# Tuning the density of MgSiO3 (Cmcm) through the biaxial strain in the (001) plane

The aim is to find the biaxial strain in the (001) plane at which the density of MgSiO3 (Cmcm) reaches 4.251 g/cm³, within 0.010 g/cm³. Calculations with r2SCAN in VASP are used to answer this. The choice is limited to -3, -2, -1 and 0 %, because runs were possible only at these settings.

We start at 0 %, which gives 4.114 g/cm³. Up to this point the value was too low. It is known that stretching a crystal usually lowers its density, so the search moved to −1 % and obtained 4.181 g/cm³. The last two runs give a linear estimate of about −2.0 %. The nearest setting to this is −2 %, where the result is 4.248 g/cm³. This meets the target within the tolerance, which ended the search.